Finding the right number of layers for a chosen electron affinity in SnSe (Pnma)

The question is simple: for which number of layers does the electron affinity of SnSe (Pnma) come to 3.742 eV, within a margin of 0.020 eV? Calculations with rev-vdW-DF2 in VASP 6.6.1 supply the answer. The calculations can only be run at a fixed set of settings, however: 1, 2, 3 and 4 layers.

Starting at 4 layers, we obtain 3.873 eV.

The search began at an extreme setting, and the result came out too high. That leaves settings on one side only. Trying 2 layers next gives 3.736 eV. That is within the tolerance, so the search stops here.